# Searching crystals that contain niobium for a target formation energy

Goal: find among 13 crystals that contain niobium one with a formation energy of -1.1702 eV/atom within 0.0500 eV/atom. Candidates are calculated one after another using PET-OMat-S in UPET.

Earlier calculations give the volume per atom for every candidate. These values are listed here.

| candidate | structure | volume per atom (Å³) |
|---|---|---|
| YNbMo4 | F-43m | 18.5 |
| Ta2NbP3 | P-62c | 18.0 |
| TaNb4N5 | R-3m | 11.0 |
| Nb3Al8 | C2/m | 16.2 |
| Nb4CrC2N3 | P-6m2 | 10.7 |
| Ta3Nb4N7 | I4mm | 11.0 |
| TaNbS5 | Amm2 | 25.0 |
| HfTi3Nb2N6 | P4/mmm | 10.5 |
| NbV | CsCl type | 16.0 |
| NbMoAs2 | Imm2 | 17.1 |
| TaNb4C5 | R-3m | 11.4 |
| ScNbGa2 | P4/mmm | 17.6 |
| Nb2PtIrW2Mo2 | P1 | 16.3 |

The search relies on earlier results for crystals that contain niobium. In these, the formation energy is mostly higher where the volume per atom is larger.

First: HfTi3Nb2N6. Result: -1.4876 eV/atom. The result is below the target. TaNb4C5 has a larger volume per atom (11.4 Å³) and is tried next. It gives -0.5465 eV/atom. The two latest results on a straight line point to a volume per atom near 10.8 Å³. Of the remaining crystals, Nb4CrC2N3 is closest, with 10.7 Å³. It gives -0.7109 eV/atom. Search ended without a match. From the results so far and the search rule, the wanted crystal should have a volume per atom between 10.5 Å³ and 10.7 Å³. No untried candidate has a volume per atom in that range. Closest result: HfTi3Nb2N6, at -1.4876 eV/atom.